**Search over share of Ge replaced by Sn for a chosen lattice parameter c in GeTe (R3m)**

Runs with LDA in GPAW 26.7.0 are used to find the share of Ge replaced by Sn at which GeTe (R3m) has a lattice parameter c of 10.51 Å, to within 0.02 Å. Calculations are available only at the following settings: 0, 25, 50, 75 and 100 %.

Starting at 75 %, the result is 10.73 Å.

This is too high, and one run does not show which way to move, so a second run is made at 25 %. It gives 10.52 Å. This is within the tolerance, and the search ends after two runs.